Target: a bulk modulus of 83 GPa within 6 GPa, among 12 crystals that contain indium. Each candidate is calculated in turn with r2SCAN in the unnamed code. Earlier calculations give the volume per atom of each candidate:

| candidate | volume per atom (Å³) |
|---|---|
| Li2ScInO4 (I-4m2) | 10.5 |
| Al4GaInN6 (Cm) | 11.3 |
| In2CuBiSe2 (I-4m2) | 28.9 |
| ZrIn3N4 (Pm-3m) | 12.8 |
| Al2InAs2P (P3m1) | 23.8 |
| InAlN2 (R-3m) | 10.4 |
| In5Sb3 (I4/mmm) | 27.1 |
| Sc3InN4 (R-3m) | 11.7 |
| GaInS3 (R3c) | 20.2 |
| InSe (rock salt) | 25.2 |
| GaIn3P4 (Pm) | 24.3 |
| Ga4In2As3P3 (P1) | 23.2 |

In earlier results for crystals that contain indium, volumes per atom and bulk moduli mostly move in opposite directions: a larger volume per atom usually means a lower bulk modulus. This guides the choice. Starting with In2CuBiSe2: bulk modulus 49 GPa. Since the result falls short, the next pick has a smaller volume per atom: InSe at 25.2 Å³, yielding 58 GPa. A straight line through the last two results puts the target at a volume per atom of about 14.9 Å³. Nearest among those left is ZrIn3N4 (12.8 Å³), giving 185 GPa. By a straight line through the last two results, the target lies near a volume per atom of 22.8 Å³. Ga4In2As3P3, at 23.2 Å³, comes nearest and gives 73 GPa. Below the target, so a smaller volume per atom is tried next. GaInS3, at 20.2 Å³, gives 81 GPa. This crystal is the one looked for, and the search ends here.